This section describes a search for the biaxial strain in the (001) plane that brings the volume per atom of Al5Ni (C2/m) to 14.86 Å³, within 0.03 Å³. All runs use PBEsol in VASP. Calculations are available only at the following settings: 0, +1.5, +3 and +4.5 %.

Starting at 0 %, the value obtained is 14.61 Å³. The present value is too low. As stretching a crystal usually gives it more volume, the appropriate next setting is +3 %. The calculation at this setting gives 15.07 Å³. From the last two points, a linear estimate puts the target at roughly +1.6 %. Using +1.5 %, the nearest available setting, the calculation gives 14.87 Å³. The result matches the target within the tolerance, and the workflow stops after three runs.